Mean nearest-neighbour distance of ZnSe (zinc blende) as a function of biaxial strain in the (001) plane

The question is which biaxial strain in the (001) plane gives ZnSe (zinc blende) a mean nearest-neighbour distance of 2.4836 Å, allowing 0.0007 Å. It is settled by PBE calculations in Quantum ESPRESSO. Runs exist for -1, -0.5, 0, +0.5 and +1 % only.

Starting at 0 % yields 2.4817 Å. At this point the value is too low. From physics, stretching a crystal usually moves its atoms apart, so +1 % comes next, with a result of 2.4890 Å. Since the results at 0 % and +1 % lie on either side of the target, +0.5 % is tried next, giving 2.4854 Å. The target of 2.4836 Å lies between the results for the neighbouring settings 0 % and +0.5 %, but neither result is within the tolerance. The closest is +0.5 %, with 2.4854 Å. A straight line between the two results reaches the target at about +0.26 %.

The table below gives every run in the sequence in which it was performed.

```
strain (%),mean nearest-neighbour distance (Å)
0,2.4817
1,2.4890
0.5,2.4854
```